### The strain along [100] under uniaxial stress at which AlCuS2 (I-42d) reaches a target volume per atom

The task: find the strain along [100] under uniaxial stress at which AlCuS2 (I-42d) has a volume per atom of 19.12 Å³, to within 0.01 Å³. We compute with PBE in GPAW 26.7.0. Runs are possible at 0, +1.5, +3 and +4.5 %, and at no other setting.

At +3 %, the first calculation yields 19.05 Å³. The current result is too low. We use the fact that stretching a crystal usually gives it more volume and choose +4.5 % as the next setting. This run gives 19.12 Å³. This matches the target 19.12 Å³ within the tolerance, so no further run is needed. The search uses two runs.